The aim was to find the pressure at which the change in volume per atom of Ni2Ge (P6_3/mmc) reached −4.69 %, within 0.30 %. This was determined by calculations with PET-OMAD-S in UPET 0.3.1. Only the settings 5, 10, 15 and 20 GPa were open to calculation.

The search began at 15 GPa, where the calculation gave −6.57 %.

With the result too low and no direction yet known, the next run was placed at 10 GPa. It gave −4.69 %. This met the tolerance, and the search stopped after two runs.